Target: Young's modulus of 119.4 GPa, within 2.0 GPa, among 10 crystals that contain tungsten. Method PBE+D3(BJ), program VASP 6.6.1, one candidate per run.

The formation energy of each candidate, taken from earlier calculations, is listed below.

| candidate | structure | formation energy (eV/atom) |
|---|---|---|
| WMoSe4 | P-6m2 | -0.616 |
| WSeS | P6_3mc | -0.745 |
| W3MoTe2Se6 | Pmm2 | -0.450 |
| Cu2WSe2S2 | Cmm2 | -0.334 |
| WMoTe2Se2 | Pmn2_1 | -0.329 |
| W2TeS3 | Pmn2_1 | -0.705 |
| W2Mo2SeS7 | Pm | -0.933 |
| WMoSeS3 | P3m1 | -0.889 |
| WS2 | P6_3/mmc | -0.947 |
| WMoSe3S | P3m1 | -0.708 |

The selection was guided by earlier results for crystals that contain tungsten, according to which those with a higher formation energy mostly have a lower Young's modulus.

W2Mo2SeS7 is calculated first: 110.3 GPa.

Below target, hence a candidate with a lower formation energy: WS2 (formation energy -0.947 eV/atom) gives 119.0 GPa.

With this result the search ends, since this crystal is the one being looked for.